# Determination of the biaxial strain in the (001) plane at which ZnTe (zinc blende) attains a target mean nearest-neighbour distance

The biaxial strain in the (001) plane at which the mean nearest-neighbour distance of ZnTe (zinc blende) reaches 2.6184 Å, within 0.0007 Å, was sought by calculations at the PBEsol level with Quantum ESPRESSO. Calculations can be performed only at the following settings: -1, -0.5, 0, +0.5 and +1 %.

The first run, at 0 %, gave 2.6260 Å. A value that is too high has been obtained up to this point. Since stretching a crystal usually moves its atoms apart, the setting -0.5 % is selected next, and the result is 2.6224 Å. A linear estimate from the two most recent runs gives about -1.06 %. Since -1 % is the nearest available setting, it was used. The result was 2.6187 Å. This lies within the tolerance, and the search is ended.